Using PBEsol in the unnamed plane-wave code, I calculate the Debye temperature of one candidate at a time until one of 14 crystals of space group I4_1/amd reaches 847.98 K, within 20.00 K.

For each candidate, the volume per atom is known from earlier calculations and is given here.

```
candidate  volume per atom (Å³)
Si                       15.014
IrO2                     12.004
TaB2                      9.018
SnO2                     13.743
MnB                       8.007
HfGeO4                   11.597
HfTiC2                   11.120
Co3Ni2Pt                 11.285
NbO2                     11.641
HfCuN2                   11.237
ZrO2                     14.192
ZrGeO4                   11.737
TiNbC2                   10.479
HfNbC2                   11.566
```

Earlier results for crystals of space group I4_1/amd show that those with a larger volume per atom mostly have a lower Debye temperature. I use this to guide my choice.

1. My first calculation is for HfNbC2, and it gives 647.31 K.
2. Since the value is too low, I choose a crystal with a smaller volume per atom, namely TaB2 at 9.018 Å³. Its result is 662.05 K.
3. To bring the value up, I go to a crystal with a smaller volume per atom: MnB (8.007 Å³). It gives 849.24 K.

This crystal meets the requirement, so no further candidates need to be checked.